Task: find the biaxial strain in the (0001) plane at which the density of ZrHfSe4 (P-3m1) reaches 6.442 g/cm³, within 0.010 g/cm³. Each trial is a PET-OMat-S+D3(BJ) calculation in UPET. Runs can only be set up at the following settings: 0, +0.75, +1.5 and +2.25 %.

At 0 %, the first run gives 6.665 g/cm³.

So far the result is too high, and it is known that stretching a crystal usually lowers its density. The search therefore continues with +1.5 % and obtains 6.517 g/cm³.

A straight line through the last two runs reaches the target at about +2.26 %. The nearest available setting is +2.25 %, which gives 6.448 g/cm³.

That is close enough to 6.442 g/cm³ to lie within the tolerance, so the search stops after three runs.